Which of 9 crystals of space group P4/mmm has a density of states near the Fermi level of 0.527 states/eV per atom, within 0.010 states/eV per atom? To answer this, the density of states near the Fermi level of one candidate after another is calculated with LDA in GPAW with local orbitals. Structural relaxation was carried out in advance with r2SCAN, and the values were calculated for those structures.

The mean atomic mass is already known for each candidate and is listed in the following table.

```
candidate,mean atomic mass (u)
ZnCuH2,32.74
LiZnH2,18.58
ZnAgH2,43.82
ZnAuH2,66.09
Ga2TeS,74.78
Al2TeS,53.41
ZrHfCo4Si4,61.78
Hg2TeS,140.21
ZrTiCN,41.28
```

In earlier results for crystals of space group P4/mmm, candidates with a higher mean atomic mass have mostly had a higher density of states near the Fermi level. This is used here to narrow the choice. The search starts with ZnAuH2. Its calculated density of states near the Fermi level is 0.140 states/eV per atom. As the result falls short of the target, we turn to a crystal with a higher mean atomic mass, namely Hg2TeS (140.21 u), which yields 0.531 states/eV per atom. This crystal is therefore the one that was looked for, and the search ends here.